# Finding the right elastic constant C11 among crystals of the CsCl type

Our candidates are 10 crystals of the CsCl type. The goal is an elastic constant C11 of 105.02 GPa, within 10.00 GPa. Each calculation uses r2SCAN in VASP and covers one crystal. The table below lists the mean nearest-neighbour distance for every candidate, taken from earlier calculations.

```
candidate  mean nearest-neighbour distance (Å)
CsBr                                    3.7458
VCr                                     2.5064
CsI                                     3.9956
NbMo                                    2.7974
FeRh                                    2.5914
InPd                                    2.8345
CsCl                                    3.5875
ScAl                                    2.9204
TiPt                                    2.7407
MgAu                                    2.8290
```

Earlier results for crystals of the CsCl type show that those with a larger mean nearest-neighbour distance mostly have a lower elastic constant C11. We use this to guide the choice.

Our first calculation is for VCr. It gives 390.06 GPa. That is too high. So next we pick a crystal with a larger mean nearest-neighbour distance: CsCl, at 3.5875 Å. It gives 37.49 GPa. The result is too low. We move to a smaller mean nearest-neighbour distance and take ScAl (2.9204 Å). It gives 99.92 GPa. It meets the target within the tolerance. We have found our crystal.